Calculations with PBE in VASP, done one candidate at a time, were used to find which of 11 crystals that contain lutetium has a minimum direct gap of 1.8 eV, within 0.1 eV. Known formation energies from earlier calculations, per candidate:

```
candidate         structure  formation energy (eV/atom)
LuGaO3               I4/mcm                     -2.5579
LaLuAl2O6             I-42m                     -3.2827
LuYO3      cubic perovskite                     -2.9142
LaLuTl2S4              C2/m                     -1.4925
LuInSi2O7                C2                     -2.7241
LuYSc2O6              P-6m2                     -3.5699
LaLu2AlO6              P3m1                     -3.1570
Lu4S5O                   Cm                     -2.1686
LuBO3                  R-3c                     -3.1610
LuScTa2O8                Cm                     -3.1906
LuTaN2F2              P-4m2                     -2.2288
```

In crystals that contain lutetium, the formation energy and minimum direct gap have mostly moved in opposite directions in earlier results: a higher formation energy, a smaller minimum direct gap. That is used to pick the next candidate.

1. LaLu2AlO6 first: 3.0 eV.
2. That is above target. Next is LuGaO3, with a higher formation energy of -2.5579 eV/atom. Result: 3.7 eV.
3. The rule of thumb fails for LuGaO3: its result is further from the target, so formation energy is not all that counts. Since the value is too high, a higher formation energy is needed. LaLuTl2S4, with -1.4925 eV/atom, gives 1.8 eV.

That is close enough to 1.8 eV to be within the tolerance, so this crystal is the one sought.